## The minimum direct gap of crystals of two elements: finding a match to a target

One at a time, 9 crystals of two elements are calculated with r2SCAN in VASP until one has a minimum direct gap of 4.391 eV, within 0.200 eV. The formation energy of the candidates, taken from earlier calculations, is listed below.

\begin{tabular}{lr}
\hline
candidate & formation energy (eV/atom) \\
\hline
SiO2 (Pbcn) & -2.8603 \\
CN (Pnnm) & 0.3043 \\
K3Sb (P6\_3/mmc) & -0.5524 \\
Cs3Bi (Fm-3m) & -0.4946 \\
Si3Sn (C2/m) & 0.0983 \\
Sn2O3 (P2\_1/c) & -1.5878 \\
Si5Ge (I-4m2) & 0.0062 \\
Cs2O (R-3m) & -1.1378 \\
Si3Ge2 (Imm2) & 0.0120 \\
\hline
\end{tabular}

The choice is guided by earlier results for crystals of two elements: where the formation energy is higher, values of minimum direct gap are mostly lower.

For Si3Sn, the first candidate, the minimum direct gap is 0.754 eV.

The value is too low, so Sn2O3 is tried next for its lower formation energy of -1.5878 eV/atom. It gives 1.741 eV.

That is too low, so a crystal with a lower formation energy comes next: SiO2, with -2.8603 eV/atom. It gives 6.724 eV.

After three runs, the search ends without a match. The formation energy sought lies between -2.8603 eV/atom and -1.5878 eV/atom, and none of the remaining candidates has a value there. The nearest was SiO2's, at 6.724 eV.